Locating the pressure at which MgAg (CsCl type) attains a required product of resistivity and mean free path

We sought the pressure at which the product of resistivity and mean free path of MgAg (CsCl type) reaches 8.757 ×10⁻¹⁶ Ω m², within 0.030 ×10⁻¹⁶ Ω m², using PBEsol calculations in FLEUR MaX-R8.1. Runs are available at 0, 4, 8 and 12 GPa and at no other settings.

At 0 GPa, the calculated value is 9.111 ×10⁻¹⁶ Ω m². Since the first run was made at an extreme setting and the value obtained was too high, the remaining settings all lie on one side. Of these, 4 GPa is the next, and it gives 8.936 ×10⁻¹⁶ Ω m². From the last two runs, a linear estimate puts the target at approximately 8.1 GPa. At 8 GPa, the closest available setting, the value is 8.774 ×10⁻¹⁶ Ω m². This meets the target within the tolerance, and the search is therefore complete.

For completeness, the calculations are collected in the following table in chronological order.

| pressure (GPa) | resistivity × mean free path (×10⁻¹⁶ Ω m²) |
|---|---|
| 0 | 9.111 |
| 4 | 8.936 |
| 8 | 8.774 |